The task is to find, among 12 crystals of space group P2/m, a crystal with a Debye temperature of 334.4 K within 20.0 K. We use PET-MAD-S 1.6 in UPET and treat the candidates one by one.

The following table gives, for every candidate, the volume per atom known from earlier calculations.

| candidate | volume per atom (Å³) |
|---|---|
| Ta5W3 | 17.14 |
| AgAuPt2 | 16.19 |
| ZrHfTiRuN4 | 10.68 |
| ScInN2 | 11.93 |
| HfTaC2 | 11.71 |
| Sc3AlInN5 | 10.96 |
| Ti2NbMoC4 | 10.48 |
| MgAlSe2I | 27.69 |
| CuAu3Bi4 | 24.68 |
| ZrHf2N2 | 14.11 |
| Hf2TiN2 | 13.02 |
| AgW3 | 16.22 |

The choice of the next candidate follows a trend seen in earlier results for crystals of space group P2/m: a larger volume per atom mostly comes with a lower Debye temperature.

For ZrHfTiRuN4, our first candidate, the calculation yields 554.8 K. The value lies above the target. We therefore choose AgW3, with a larger volume per atom of 16.22 Å³, and obtain 323.2 K. The crystal therefore satisfies the condition, and the search stops here.